Which of 12 crystals with the fcc structure has a shear modulus of 97.11 GPa, within 6.00 GPa? We calculated the shear modulus one candidate at a time with PET-OMat-S in UPET. For each candidate the volume per atom is already known from earlier calculations:

```
candidate  volume per atom (Å³)
Li                       20.085
Pd                       15.328
Fe                       10.332
Ru                       13.823
Sn                       27.998
Co                       10.868
Tc                       14.474
Hf                       22.396
La                       36.645
Ca                       42.052
Er                       30.414
Ir                       14.515
```

In earlier results for crystals with the fcc structure, the shear modulus was mostly lower where the volume per atom was larger. The search uses this as a guide. Starting with Er, we obtain 18.58 GPa. Since the result is too low, we chose Li, whose volume per atom is smaller at 20.085 Å³, and obtained 6.27 GPa. With Li the value moved the wrong way, so the volume per atom is not the only factor at work, and we carried on with the remaining candidates. Since the result is too low, we chose Fe, whose volume per atom is smaller at 10.332 Å³, and obtained 99.34 GPa. The target, 97.11 GPa, is thus matched within the tolerance, and the search ends with this crystal after three runs.